The question is at which biaxial strain in the (0001) plane the mean nearest-neighbour distance of Sn3SeS5 (P3m1) reaches 2.5526 Å, within 0.0010 Å. Calculations with LDA in CP2K 2026.2 answer it. Calculations can be performed at -2.25, -1.5, -0.75 and 0 % and at no other setting.

The first setting is -1.5 %. It yields 2.5605 Å.

The current value is too high. It is known that stretching a crystal usually moves its atoms apart. The next setting is chosen on that basis. The run uses -2.25 %. It gives 2.5527 Å. The target of 2.5526 Å is met within the tolerance. The search stops here.